Using PBE in the unnamed plane-wave code, we calculate the effective electron mass of 9 sheets that contain selenium, one at a time, until we find one at 1.0 mₑ within 0.1 mₑ. The table below gives the band gap for each candidate, taken from earlier calculations.

| candidate | band gap (eV) |
|---|---|
| Sc2Sb2Te3SeS2 | 0.734 |
| Pb2SeSO6 | 3.362 |
| SiSn3Se4S4 | 0.638 |
| Sn2SeS | 1.193 |
| GaInSe2 | 1.383 |
| BiSbSe3 | 0.585 |
| Bi2Sb2Te3SeS2 | 0.636 |
| PbSeO3 | 3.565 |
| HfSe2 | 0.635 |

For sheets that contain selenium, earlier results point to a simple trend: the band gap and the effective electron mass tend to rise together, so a larger band gap mostly means a larger effective electron mass. That trend guides our choice. The first candidate is HfSe2, and its effective electron mass comes out at 0.3 mₑ. We are too low, which points to a crystal with a larger band gap. With 3.362 eV, Pb2SeSO6 fits, and it gives 1.0 mₑ. This is the crystal we were looking for.